Locating the share of Zn replaced by Mg at which Zn3CdO4 (Amm2) attains a target band gap

The question addressed is which share of Zn replaced by Mg brings the band gap of Zn3CdO4 (Amm2) to 0.3 eV, within 0.1 eV. Answers are obtained from PBEsol calculations carried out in VASP. Within this study, a crystal can be evaluated at 0, 33.3, 66.7 and 100 % only.

Starting at 100 %, one obtains 1.7 eV.

The initial calculation was made at an extreme setting and produced a value above the target. This leaves only settings on one side, and the search proceeds to 66.7 %, for which the result is 1.5 eV.

The direction of the last step was correct, but its size was insufficient. At 0 %, further along, the result is 0.3 eV.

This value satisfies the tolerance, and the search therefore ends.